The task is to find the strain along [11-20] under uniaxial stress at which Al2GaIn4P7 (R3m) has a transverse strain of -0.44 %, to within 0.10 %. The calculations use SevenNet-0+D3(BJ) in SevenNet 0.13.0. Only the following settings are available for runs: -3, -1.5, +1.5 and +3 %.

A first calculation at -1.5 % yields 0.47 %.

The value so far is too high. Since a crystal that is stretched in one direction usually shrinks across it, the next setting should be +1.5 %. The run at +1.5 % gives -0.49 %.

This result is close enough to the target of -0.44 %, and we stop here after two runs.

Interpolated between the runs, the value would equal -0.44 % at roughly +1.34 %.